Target density of Ga2O3 (C2/m): scan over share of Ga replaced by Al

Calculations with AM05 in SIESTA were run for Ga2O3 (C2/m) to find the share of Ga replaced by Al giving a density of 4.99 g/cm³, within 0.10 g/cm³. Runs could be carried out only at 0, 25, 50, 75 and 100 %.

At 25 %, the first calculation gave 5.32 g/cm³.

Because the value was too high and one run could not tell the direction, the next run was placed at 50 %. It gave 4.71 g/cm³. Both 25 % and 50 % were run, and their results bracketed 4.99 g/cm³ without either falling inside the tolerance. The nearer one was 50 %, which gave 4.71 g/cm³. Joining the two results by a straight line suggested that the target would be met at about 39 %.